The question was at which strain along [0001] under uniaxial stress the transverse strain of GaCuTeS (R3m) reached 0.230 %, within 0.040 %. I answered it with calculations using PET-MAD-S 1.6 in UPET. Only the settings -2, -1, +1 and +2 % were available for runs, so I could not check anything in between.

Starting at +2 %, I got -0.357 %.

With the result too low, I used the fact that a crystal that is stretched in one direction usually shrinks across it to pick the side of the next step. +1 % gave -0.186 %.

A straight line through the last two runs reached the target at about -1.4 %. The nearest available setting was -1 %, which gave 0.210 %.

That was within the tolerance of the target, so the search stopped there.